### The biaxial strain in the (010) plane required for a chosen density in YNbO4 (P2/c)

Find the biaxial strain in the (010) plane for which the density of YNbO4 (P2/c) is 5.366 g/cm³, to within 0.010 g/cm³. The density comes from SevenNet-l3i5 calculations in SevenNet 0.13.0. The available settings are -2, -1, 0, +1 and +2 %. There are no runs at any other setting.

The first calculation, at -2 %, yields 5.471 g/cm³. Current value: too high. The physics says that stretching a crystal usually lowers its density, so the next setting is 0 %, and it yields 5.369 g/cm³. 0 % gives 5.369 g/cm³, which meets the target of 5.366 g/cm³. That took two runs.